This search runs through 11 antimony-doped crystals one at a time, calculating the change in volume per atom with PBEsol in the unnamed code, until one gives 1.16 % within 0.10 %.

Known values of the distance to the site's neighbours, from previous calculations, for all candidates:

```
candidate,crystal structure,defect,mean distance to neighbours (Å)
Nb,bcc,"Sb-doped, cell of 54 atoms",2.8957
Mg2Si,antifluorite,"Sb-doped, cell of 48 atoms",2.8999
ZnSiP2,I-42d,"Sb-doped, cell of 32 atoms",2.5457
VMoN2,P-6m2,"Sb-doped, cell of 36 atoms",2.2469
W,bcc,"Sb-doped, cell of 32 atoms",2.7961
Pt,fcc,"Sb-doped, cell of 27 atoms",2.7840
AlP,zinc blende,"Sb-doped, cell of 54 atoms",2.5647
NbN,NiAs type,"Sb-doped, cell of 36 atoms",2.3650
Pd,fcc,"Sb-doped, cell of 27 atoms",2.7563
Ge2Sn3,Cm,"Sb-doped, cell of 30 atoms",3.1277
Fe,bcc,"Sb-doped, cell of 32 atoms",2.5253
```

The choice of the next candidate follows a trend from earlier results for antimony-doped crystals: where the distance to the site's neighbours is larger, the change in volume per atom is mostly smaller. Run 1: Sb-doped Mg2Si, with a change in volume per atom of 1.05 %. Too low. A crystal with a smaller distance to the site's neighbours is chosen, Sb-doped Nb (2.8957 Å), and gives 0.26 %. The result for Sb-doped Nb moved away from the target, against the rule of thumb. The distance to the site's neighbours alone does not decide the outcome. The search continues. Since the value is below the target, the search moves to a smaller distance to the site's neighbours. Sb-doped Pd, at 2.7563 Å, yields 1.12 %. The search ends with this crystal.